## Search among crystals that contain tantalum for a given density

Among 10 crystals that contain tantalum, the search is for one with a density of 8.3 g/cm³ within 0.4 g/cm³, using optB86b-vdW calculations in VASP, one candidate at a time.

The following table gives the mean atomic mass of each candidate, which is already known.

| candidate | mean atomic mass (u) |
|---|---|
| TaNb (Cmmm) | 137 |
| TaAl2Cu (I4/mmm) | 75 |
| TaAlCN (P3m1) | 58 |
| TaNbAsP (Imm2) | 95 |
| Ti2TaC3 (P-3m1) | 52 |
| TaPt2 (I4/mmm) | 190 |
| TaW3 (Cu3Au type) | 183 |
| Ta3Au (Pm-3n) | 185 |
| TaCrN2 (P4/mmm) | 65 |
| ZrTaC2 (R-3m) | 74 |

Guiding the choice is a trend seen in earlier results for crystals that contain tantalum, where a higher mean atomic mass mostly goes with a higher density. The search opens with TaPt2, which gives 19.5 g/cm³. Too high. Next comes Ti2TaC3, whose mean atomic mass is lower, at 52 u, and its result is 8.3 g/cm³. Its value matches the target of 8.3 g/cm³ within the tolerance, so the search ends here.